## Finding the pressure that gives AlIr (CsCl type) a chosen lattice parameter a

The lattice parameter a of AlIr (CsCl type) is to be brought to 2.9982 Å, within 0.0020 Å, by a suitable choice of pressure. The calculations use PBE in VASP. For this question the available settings are 0, 2, 4, 6 and 8 GPa. No other values can be computed.

A first run is made at 2 GPa. It gives 3.0074 Å. Here the value is too high, and pressure usually shortens the lattice parameters. This points to 6 GPa as the next setting, which yields 2.9913 Å.

A linear estimate from the last two results places the target near 4.3 GPa, so the next run is at 4 GPa, the closest setting. It gives 2.9992 Å. The target, 2.9982 Å, is reached within the tolerance, so the search ends.